**Finding a crystal with a chosen band gap among crystals of space group R3**

The task is to pick, from 11 crystals of space group R3, a crystal whose band gap is 5.891 eV, give or take 0.200 eV. Each candidate is calculated in turn with r2SCAN, using the unnamed code.

The following table gives one value per candidate: its volume per atom, as found in earlier calculations.

| candidate | volume per atom (Å³) |
|---|---|
| ScFeBi2O6 | 13.2 |
| Si13Ge | 20.3 |
| Sc3GaIn2N6 | 14.1 |
| Ir4SiGe3 | 14.2 |
| CuAgAu4Sn6 | 22.3 |
| MgHfAl2O6 | 9.7 |
| LuAl3O6 | 9.5 |
| Mg2SiSnO6 | 9.9 |
| LiTa2HO6 | 9.6 |
| CoNi3Si4 | 10.9 |
| Ge3Sn3N8 | 13.1 |

Among crystals of space group R3, a larger volume per atom mostly goes together with a smaller band gap, as earlier results show. This gives us a useful hint for choosing the next candidate.

The first candidate is Si13Ge. Its band gap comes out as 0.764 eV.

Too low, so next comes CoNi3Si4 with a smaller volume per atom of 10.9 Å³, giving 0.000 eV.

Against our expectation, CoNi3Si4 lands further from the target. This reminds us that the volume per atom is not the whole story. We carry on with the search. Since the value is too low, a crystal with a smaller volume per atom is chosen next. This is LuAl3O6, with 9.5 Å³, and it gives 5.903 eV.

This matches the target of 5.891 eV, so this crystal is the one we were looking for. The search took three runs.